Screening crystals of space group P3m1 for a target minimum direct gap

To find which of 14 crystals of space group P3m1 has a minimum direct gap of 1.073 eV within 0.100 eV, candidates are calculated one at a time with HSE06 in VASP.

The candidates and their known mean atomic mass are as follows:

\begin{tabular}{lr}
\hline
candidate & mean atomic mass (u) \\
\hline
Mg2ZnCdO4 & 36.3 \\
AlAgO2 & 41.7 \\
Al5InN6 & 27.8 \\
HgPbSeS & 129.7 \\
MgZn2Te3 & 89.6 \\
MgSnPbSe3 & 97.9 \\
CaMg2AsP & 38.9 \\
GeSiC2 & 31.2 \\
In4AsP3 & 78.4 \\
Al5InAs6 & 58.3 \\
GaAl3N4 & 25.8 \\
SiGe & 50.4 \\
SrGaSiH & 46.6 \\
Al3Ga2InSb6 & 88.8 \\
\hline
\end{tabular}

Earlier results for crystals of space group P3m1 show that those with a higher mean atomic mass mostly have a smaller minimum direct gap. This guides the choice of the next candidate.

The calculation for Mg2ZnCdO4, the first candidate, gives 2.266 eV. Since the value is too high, the search turns to a higher mean atomic mass, choosing Al5InAs6 (58.3 u). It gives 1.876 eV. On a straight line through the two latest results, the target corresponds to a mean atomic mass near 103.6 u. Next is MgSnPbSe3, the closest of those left at 97.9 u. It gives 0.663 eV. A straight line through the last two results puts the target at a mean atomic mass of about 84.5 u. Among the crystals left, Al3Ga2InSb6 comes nearest, at 88.8 u, and gives 0.622 eV. This step, to Al3Ga2InSb6, went against the rule of thumb and away from the target. The mean atomic mass is therefore not everything, and the search continues. Since the value is too low, the search turns to a lower mean atomic mass, choosing In4AsP3 (78.4 u). It gives 1.073 eV. That matches the target of 1.073 eV, and the search stops with this crystal.